Share of Zn replaced by Hg as a means to set the mean nearest-neighbour distance of ZnS (zinc blende)

The question is at which share of Zn replaced by Hg the mean nearest-neighbour distance of ZnS (zinc blende) reaches 2.3895 Å, within 0.0100 Å. Calculations with PBEsol in VASP answer it. The calculations cover only the settings 0, 25, 50, 75 and 100 %.

The first run, at 75 %, gives 2.4161 Å. The result is too high, but one run cannot show which way to move. A second run at 25 % gives 2.3570 Å.

A linear estimate from the last two runs puts the target near 52 %. The closest available setting is 50 %, which gives 2.3872 Å. This is within the tolerance. The search ends here.